Question: at what biaxial strain in the (001) plane does the effective hole mass of WMoSe2S2 (Pm) reach 0.524 mₑ, within 0.010 mₑ? I answered this with GFN1-xTB calculations in tblite. The setting can only take the values -1.5, 0, +1.5 and +3 %.

First run, at 0 %: 0.627 mₑ. Above the target, and one run cannot tell which way to move. At -1.5 %: 0.740 mₑ. A straight line through the last two runs hits the target at about +1.4 %. The nearest available setting is +1.5 %, which gives 0.560 mₑ. Not far enough yet, so further along at +3 %. Result: 0.520 mₑ. This meets the target within the tolerance. Total: four runs. If exactly 0.524 mₑ is wanted, interpolating the runs gives roughly +2.85 %.